Calculations with WC in FLEUR are carried out on 12 crystals that contain barium, one at a time, to find one with a minimum direct gap of 1.3 eV, within 0.1 eV. The crystal structures used in these calculations had previously been relaxed with PBE. Each candidate is listed below together with its mean atomic mass, which is already known.

| candidate | mean atomic mass (u) |
|---|---|
| Ba2ZrHfO6 (P4/mmm) | 64.0 |
| BaSrO2 (P4/mmm) | 64.2 |
| Ba2TaAlO6 (Fm-3m) | 57.9 |
| BaCaYNbO6 (F-43m) | 45.5 |
| BaCaYTaO6 (F-43m) | 54.3 |
| Ba2SnPbO6 (C2/m) | 69.7 |
| Ba3BiP (P-6m2) | 130.4 |
| Ba2SnO4 (I4/mmm) | 65.3 |
| Ba4Sb2O (I4/mmm) | 115.5 |
| Ba2YTaO6 (Fm-3m) | 64.1 |
| BaO (rock salt) | 76.7 |
| Ba2MgWO6 (Fm-3m) | 57.9 |

Earlier results for crystals that contain barium show that those with a higher mean atomic mass mostly have a smaller minimum direct gap. This relation is used to guide the choice of candidates.

The first calculation is carried out for BaCaYTaO6 and yields a minimum direct gap of 3.4 eV. As the result is too high, a candidate with a higher mean atomic mass is taken next. For Ba4Sb2O (115.5 u), the calculation gives 0.6 eV. As the result is too low, a candidate with a lower mean atomic mass is taken next. For BaO (76.7 u), the calculation gives 2.1 eV. No candidate remains to be evaluated within the expected interval. The results obtained and the selection rule place the mean atomic mass of the wanted crystal between 76.7 u and 115.5 u, and no untried candidate lies there. The nearest value found was 0.6 eV, for Ba4Sb2O.